The task: find the thickness of a film with (101) faces at which Zr2Si (I4/mcm) has a mean nearest-neighbour distance of 2.678 Å, give or take 0.002 Å. Each trial is a PBEsol calculation run in Quantum ESPRESSO 7.5. Only the settings 4.1, 6.2, 8.2 and 10.3 Å are open to us, so we work with these.

Our first try is at 6.2 Å, and it comes out at 2.703 Å. That is too high. From one run we cannot tell which way to go, so we try 4.1 Å next. It gives 2.679 Å. This is within the tolerance, so the search ends here.